Steering ZnCr4CuO8 (I-4m2) towards a target volume per atom through the biaxial strain in the (100) plane

Our target is a volume per atom of 10.112 Å³ for ZnCr4CuO8 (I-4m2), within 0.020 Å³, and the setting to vary is the biaxial strain in the (100) plane. Each run is a PBEsol calculation in Quantum ESPRESSO 7.5. Any answer has to come from a short list, since runs are available at 0, +1.2, +2.4 and +3.6 % and nowhere in between.

A first calculation at 0 % comes out at 9.988 Å³. Because stretching a crystal usually gives it more volume, a value that is too low points towards +2.4 %. Running that setting yields 10.236 Å³. A linear estimate from the last two runs points to roughly +1.2 %, so the next run is at +1.2 %, the nearest available, giving 10.115 Å³. That is within the tolerance, so the search stops here.

The table below lists every calculation described above, in the order in which it was carried out.

| strain (%) | volume per atom (Å³) |
|---|---|
| 0 | 9.988 |
| 2.4 | 10.236 |
| 1.2 | 10.115 |